For Ta3NbC4 (Pmm2), the volume per atom should reach 11.63 Å³, give or take 0.01 Å³. The setting varied is the strain along [001] under uniaxial stress, and each run uses PBE in GPAW. Runs are available only at the following settings: 0, +0.5, +1 and +1.5 %.

The first calculation is done at +1 % and comes out at 11.67 Å³. The value so far is too high. Since stretching a crystal usually gives it more volume, the next setting to try is +0.5 %, and it gives 11.64 Å³. That falls within the tolerance, which completes the search in two runs.